Sought here is the thickness of a film with (001) faces at which CaTe (rock salt) attains a band gap of 2.446 eV, within 0.010 eV, as calculated with HSE06 in VASP 6.6.1. Geometries come from an earlier relaxation with PBEsol. Runs are restricted to 9.4, 12.6, 15.7 and 18.9 Å, and no intermediate settings can be computed.

A first run at 9.4 Å results in 2.606 eV. A value that is too high, from a first run at an extreme setting, leaves settings on one side only. Next in line was 12.6 Å, which gave 2.522 eV. Since the last step did not go far enough, 18.9 Å is tried next, giving 2.411 eV. The target lies between the results at 12.6 Å and 18.9 Å, so the next run is at 15.7 Å, between them. It gives 2.451 eV. With this, the search is complete after four runs.